The question is which of 12 crystals of three elements has a Young's modulus of 35.4 GPa, within 7.0 GPa. The Young's modulus is calculated with rev-vdW-DF2 in CP2K 2026.2, one candidate at a time. The candidates and their volume per atom, as known from earlier calculations, are set out below.

```
candidate         structure  volume per atom (Å³)
PtSnS4                 P3m1                 21.32
MoSnTe4                P3m1                 29.97
WMo3S8                 Cmcm                 17.87
SrSnO3     cubic perovskite                 14.00
LiIn2Ir             Heusler                 17.42
LiIn2Rh             Heusler                 17.35
GePbSe2                 R3m                 28.86
Cd2TeSe              P4/mmm                 26.13
Pt2SnS6               P-31m                 20.91
LiPd2Sn             Heusler                 16.26
ScInN2                 R-3m                 12.20
Ti2Se3S                P3m1                 21.51
```

Among crystals of three elements, a larger volume per atom has in earlier results mostly gone with a lower Young's modulus, which served as a guide in choosing the next candidate. Starting with PtSnS4, the calculation gives a Young's modulus of 64.6 GPa. The value being too high, the search turns to Ti2Se3S, which has a larger volume per atom (21.51 Å³). Its calculated value is 46.4 GPa. This is too high, so a crystal with a larger volume per atom is taken next: Cd2TeSe, with a volume per atom of 26.13 Å³. It gives 64.2 GPa. Against the general tendency, Cd2TeSe lies further from the target, indicating that other factors besides the volume per atom play a part. Since the value exceeds the target, the next candidate is GePbSe2, whose volume per atom is larger at 28.86 Å³. Its result is 38.5 GPa. This crystal is therefore the one that was sought, and the search ended there.